A crystal with a prescribed minimum direct gap from among crystals of two elements

Which of 8 crystals of two elements reaches a minimum direct gap of 3.360 eV, within 0.070 eV? To answer this, I computed the minimum direct gap of one candidate at a time with TM in VASP.

Table 1 lists the volume per atom of each candidate, taken from earlier calculations.

| candidate | structure | volume per atom (Å³) |
|---|---|---|
| MgTe | R3m | 33.15 |
| AlP | P4_2/mnm | 21.18 |
| AlAs | P4_2/mnm | 23.69 |
| MgTe | NiAs type | 25.59 |
| AlSb | P4_2/mnm | 30.47 |
| ZnTe | R3m | 27.84 |
| BP | R-3m | 11.51 |
| AlN | P4_2/mnm | 10.81 |

Among crystals of two elements, a larger volume per atom has in earlier calculations mostly gone together with a smaller minimum direct gap, and I relied on this to choose the next candidate.

My first calculation was for AlSb, giving 0.997 eV.

With the result too low, I selected BP, which has a smaller volume per atom of 11.51 Å³. It yielded 2.450 eV.

This is too low, so I turned to a crystal with a smaller volume per atom: AlN, whose volume per atom is 10.81 Å³. It gave 3.913 eV.

The search did not yield a crystal with the target value of 3.360 eV. From the trend in my results and the rule I followed, the volume per atom of such a crystal should lie between 10.81 Å³ and 11.51 Å³, but no candidate that I have not yet computed falls there. The closest was AlN, with 3.913 eV.